A crystal with a maximum zone-centre phonon frequency without LO shift of 875.91 cm⁻¹, within a tolerance of 30.00 cm⁻¹, is sought among 12 crystals that contain bismuth. Calculations are performed one crystal at a time, with r2SCAN in the unnamed code. For guidance, the mean atomic mass of every candidate, known in advance, is tabulated below.

```
candidate   structure  mean atomic mass (u)
LiGe2BiO6      P4/mmm                  45.7
Gd4BiSbC4      P4/mmm                 100.8
NbBiO4            P-1                  61.0
AlIn2BiAs2         Cm                 102.6
AlInBi2          Amm2                 139.9
Mg4Bi2O        I4/mmm                  75.9
Sr3Bi2O8         R-3m                  62.2
PtBi        NiAs type                 202.0
NiBi        NiAs type                 133.8
Mg2Bi          P6/mmm                  85.9
Cd4Bi2O        I4/mmm                 126.2
Li3Bi           Fm-3m                  57.4
```

Among crystals that contain bismuth, a higher mean atomic mass has mostly been found together with a lower maximum zone-centre phonon frequency without LO shift in earlier results, and the search is guided accordingly.

Starting with Cd4Bi2O, a value of 274.68 cm⁻¹ was obtained.

Being below the target, the result points to a lower mean atomic mass. For LiGe2BiO6 (mean atomic mass 45.7 u), the calculation gave 881.52 cm⁻¹.

With this result inside the tolerance, the search among the crystals was concluded after two runs.